In this exercise we look for the strain along [0001] under uniaxial stress at which ScNi6AsP3 (P-6m2) has a uniaxial stress of -1.77 GPa, within 0.40 GPa. The calculations are done with PBE in VASP. We are restricted to the settings -2.4, -1.2, +1.2 and +2.4 %, and no other runs can be performed.

At -2.4 %, the starting point, the result is -3.81 GPa. At this stage the value is too low. It is known that more stretching needs more tensile stress, and so the setting -1.2 % should bring the value closer to the target. The run gives -1.99 GPa. Since this is close enough to the target of -1.77 GPa, no further runs are needed.